The aim is to find the pressure that gives Ni2SiGe (Heusler) a density of 7.399 g/cm³, within 0.030 g/cm³. This is worked out with a series of calculations using MACE-MPA-0 in MACE. Runs are possible at 0, 4, 8 and 12 GPa, and at no other settings.

The search opens at 12 GPa, with a result of 7.957 g/cm³. Physics gives a clear hint here, since pressure raises the density. As the value so far is too high, the next step is 4 GPa, which yields 7.619 g/cm³. A linear estimate from the last two runs points to about -1.2 GPa. The nearest setting we can use is 0 GPa, and it gives 7.419 g/cm³. That is close enough, and the search ends.